I looked for the thickness of a hydrogen-capped film with (001) faces at which Si2Ge (C2/c) has a minimum direct gap of 0.907 eV, allowing 0.030 eV either way, and used PBE in GPAW 26.7.0 for every run. The available settings are 6.5, 9.7, 12.9 and 16.2 Å. No runs are possible between or beyond these values.

I began with a run at 12.9 Å and got 0.764 eV. The result lies below the target, but one run says nothing about the direction, so I added a run at 6.5 Å. That gave 1.220 eV. Since the target falls between the runs at 6.5 Å and 12.9 Å, I chose 9.7 Å, between the two. It gave 0.915 eV. Since this lies within the tolerance, no further runs were needed. The search took three runs in total.